Calculations with RPBE in SIESTA 5.4.2 were used to find which of 13 crystals that contain yttrium has a density of states near the Fermi level of 0.611 states/eV per atom, within 0.020 states/eV per atom. We calculated one candidate at a time. The geometries come from an earlier relaxation with PBEsol. Each candidate is listed below with its known mean atomic mass.

\begin{tabular}{lrr}
\hline
candidate & structure & mean atomic mass (u) \\
\hline
YCo2Si2 & I4/mmm & 53 \\
YMnSi & P4/nmm & 57 \\
YSc2N3 & I4/mmm & 37 \\
Y2NiRu3 & R-3m & 90 \\
YFeSi & P4/nmm & 58 \\
Y2V2AlSb & Amm2 & 71 \\
YFeNiSi2 & I-4m2 & 52 \\
YReSi & P4/nmm & 101 \\
YCo2Pb2 & I4/mmm & 124 \\
Y2AlFe2Sb & Amm2 & 73 \\
YCo2Ge2 & I4/mmm & 70 \\
Y2AlRe2Sb & Amm2 & 116 \\
Y2Mn2AlSb & Amm2 & 73 \\
\hline
\end{tabular}

The search is guided by a trend seen in earlier results for crystals that contain yttrium. In these, a higher mean atomic mass is mostly accompanied by a higher density of states near the Fermi level.

1. Y2AlRe2Sb was calculated first and gave a density of states near the Fermi level of 0.699 states/eV per atom.
2. With the result above the target, we turned to Y2NiRu3, whose mean atomic mass of 90 u is lower. It yielded 0.714 states/eV per atom.
3. Y2NiRu3 did not follow the rule of thumb, since its result lay further from the target. The mean atomic mass is thus only a partial guide. Since the value was above the target, we chose a crystal with a lower mean atomic mass. The choice was Y2AlFe2Sb, at 73 u, which gave 0.982 states/eV per atom.
4. The value for Y2AlFe2Sb moved away from the target, which the rule of thumb did not predict. Other factors besides the mean atomic mass are involved. To lower the result, the next candidate needed a lower mean atomic mass. YSc2N3, with 37 u, gave 0.018 states/eV per atom.
5. A straight line through the last two results puts the target at a mean atomic mass of about 59 u. Of the remaining candidates, YFeSi comes nearest, at 58 u, and it gave 0.899 states/eV per atom.
6. A linear estimate based on the last two results points to a mean atomic mass of about 51 u. The next candidate was therefore YFeNiSi2, at 52 u, which gave 0.600 states/eV per atom.

It is therefore the crystal that was looked for. The search required six runs.